### Matching a target linear thermal expansion coefficient at 300 K within elemental crystals

I search 11 elemental crystals for a linear thermal expansion coefficient at 300 K of 8.19 ×10⁻⁶/K, within 1.00 ×10⁻⁶/K, calculating each candidate in turn with PET-OMAD-S in UPET.

Earlier calculations provide the bulk modulus for all candidates, as follows.

```
candidate  structure  bulk modulus (GPa)
Ba               hcp                6.62
Nb               bcc              147.42
Ge          P4_32_12               54.83
Na               hcp                8.04
Li               bcc               13.26
Ir               fcc              385.71
Re               fcc              367.62
W                bcc              294.72
P               R-3m               70.86
Ba               fcc                6.69
Y                hcp               36.13
```

In earlier results for elemental crystals, the linear thermal expansion coefficient at 300 K mostly went down when the bulk modulus went up. This guides the search.

The first candidate is Ge, with a linear thermal expansion coefficient at 300 K of 11.87 ×10⁻⁶/K.

The result is above the target. Next is P, with a higher bulk modulus of 70.86 GPa, which gives 17.83 ×10⁻⁶/K.

The rule of thumb fails for P: its result is further from the target. So the bulk modulus does not settle it, and I keep searching. To bring the value down, we choose a crystal with a higher bulk modulus, namely Nb (147.42 GPa). The result is 8.25 ×10⁻⁶/K.

This crystal meets the target, and I end the search.